Calculations with r2SCAN+D3(BJ) in VASP were used to determine the share of Se replaced by P at which the distance to the site's neighbours of Se (P3_221) reaches 2.249 Å, within 0.007 Å. No settings other than 0, 3.7, 5.56 and 11.11 % were considered in the calculations.

First, a run at 5.56 % is performed, giving 2.273 Å.

This is too high, and the direction cannot be told from one run, so a second run is made at 11.11 %, giving 2.249 Å. The deviation from the target is within the tolerance. The search was therefore closed.